We want the mean nearest-neighbour distance of NbP (I4_1md) to come to 2.445 Å, within 0.001 Å, by changing the thickness of a film with (110) faces. Calculations with LDA in GPAW show when it does. Only the settings 3.5, 5.8, 8.2 and 10.5 Å are available for runs.

The search begins at 10.5 Å, which gives 2.452 Å. The first result, taken at an end of the range, was too high. That leaves settings on one side only, so we go on with 5.8 Å, which yields 2.438 Å. Between 5.8 Å and 10.5 Å the result crosses the target. At 8.2 Å, inside that range, it is 2.445 Å. The result is within the tolerance, so no more runs are needed. The search took three runs.